This report tracks a search for the biaxial strain in the (0001) plane that brings the volume per atom of MnCo3 (R-3m) to 11.18 Å³ within 0.01 Å³, using MEAM in LAMMPS. Runs are possible only at -1.5, -1, -0.5 and 0 %.

Run 1 at -0.5 % gives 11.10 Å³. The value so far is too low. Since stretching a crystal usually gives it more volume, the next run used 0 %, which gave 11.18 Å³. This is within tolerance of the target, so the search ends.